We looked for a crystal with an effective electron mass of 0.374 mₑ, within 0.010 mₑ, among 8 crystals of space group R-3m. Each candidate was calculated in turn with r2SCAN+rVV10 in VASP 6.6.1. Relaxation of the crystal structures had been carried out earlier, with PBEsol.

Previous calculations supplied the band gap of all candidates, which are set out in the following table.

| candidate | band gap (eV) |
|---|---|
| CaPbF4 | 4.9 |
| MgZnSe2 | 0.8 |
| KAsS2 | 1.3 |
| Ba3Mn2O8 | 1.6 |
| ScAlN2 | 1.2 |
| YAlN2 | 1.1 |
| YGaN2 | 2.0 |
| SiGe5N8 | 2.7 |

The selection was guided by earlier results for crystals of space group R-3m, in which the effective electron mass was mostly larger where the band gap was larger. The first crystal calculated was MgZnSe2. Its effective electron mass came out at 0.235 mₑ. The value lay below the target. The next candidate therefore had a larger band gap: ScAlN2, with 1.2 eV, which gave 0.377 mₑ. This crystal matched the target, and the search was complete after two runs.